# A worked search: net spin moment per atom across crystals of space group F-43m

Which of 13 crystals of space group F-43m has a net spin moment per atom of 1.551 μB, to within 0.010 μB? We calculate the net spin moment per atom for one candidate at a time, using HSE06 in the unnamed code. Earlier calculations give the density of states near the Fermi level for every candidate, as shown here.

| candidate | DOS within 0.2 eV of the Fermi level (states/eV per atom) |
|---|---|
| MnCoAuGe | 0.2 |
| GaFe2Pt | 0.5 |
| Fe2NiSn | 0.2 |
| Fe2CoGe | 0.6 |
| Fe2PtSi | 0.2 |
| MnCoIrGe | 0.2 |
| Fe2PtPb | 0.3 |
| MnCoRhGe | 0.3 |
| Fe2CoSi | 0.6 |
| Fe2PtSn | 0.3 |
| MnCoPtGe | 0.2 |
| Fe2RuSn | 0.5 |
| Fe2IrSn | 0.5 |

We can use earlier results for crystals of space group F-43m here: those with a higher density of states near the Fermi level mostly have a larger net spin moment per atom, so this guides the choice. The search starts with Fe2PtSi, for which we obtain 1.499 μB. Too low. Following the rule of thumb, we move to a higher density of states near the Fermi level and try Fe2PtPb (0.3 states/eV per atom), which gives 1.546 μB. The result is near enough to 1.551 μB, and this crystal is the one we wanted.